**Setting the density of W (bcc) through the biaxial strain in the (110) plane**

Calculations with GFN1-xTB, carried out in tblite 0.8.0, are used to find the biaxial strain in the (110) plane at which W (bcc) has a density of 17.76 g/cm³, to within 0.03 g/cm³. At settings other than -0.75, 0, +0.75 and +1.5 %, no runs could be done.

A first run is made at 0 %. It gives 17.86 g/cm³. The current result is too high, and stretching a crystal usually lowers its density. This fixes the side on which the next setting is chosen. At +1.5 % the calculation gives 17.52 g/cm³. A straight line fitted through the two latest points meets the target near +0.44 %. The closest setting available, +0.75 %, yields 17.69 g/cm³. The target of 17.76 g/cm³ falls between the results for 0 % and +0.75 %, two adjacent settings, and outside the tolerance of both. The result for +0.75 %, 17.69 g/cm³, is the closer. Connecting the two results by a straight line gives about +0.44 % as the point where the target is reached.

The runs described above are listed below in the order in which they were carried out.

```
strain (%)  density (g/cm³)
0                     17.86
1.5                   17.52
0.75                  17.69
```